The question addressed here is which biaxial strain in the (10-10) plane yields a volume per atom of 11.11 Å³ for SiC (wurtzite), within 0.04 Å³. It is answered by PBEsol calculations in ABINIT 10.8.3. The set of settings for which runs are possible is limited to 0, +1.5, +3 and +4.5 %.

A first run at 0 % gives 10.32 Å³. The last value was found to be too low. This points to the side of +1.5 %, because stretching a crystal usually gives it more volume, and a value of 10.58 Å³ was obtained with that setting. Assuming a linear dependence between the last two points, the target would be reached at about +4.6 %. At +4.5 %, the nearest setting available, 11.13 Å³ is obtained. Since the deviation from 11.11 Å³ is within the tolerance, this setting was accepted and the search was terminated after three runs.